Finding the share of Na replaced by Ag that gives NaInS2 (R-3m) a chosen lattice parameter a

Calculations with PBEsol, run in the unnamed plane-wave code, can tell us at which share of Na replaced by Ag the lattice parameter a of NaInS2 (R-3m) comes to 3.801 Å, within a tolerance of 0.002 Å. The calculations can only be carried out at a fixed set of settings, namely 0, 33.3, 66.7 and 100 %.

At 33.3 %, the starting point, the result is 3.778 Å.

The value is below the target, but from one run we cannot yet tell which way the setting should change. A second run at 0 % gives 3.800 Å. This result is within the tolerance, which brings the search to an end.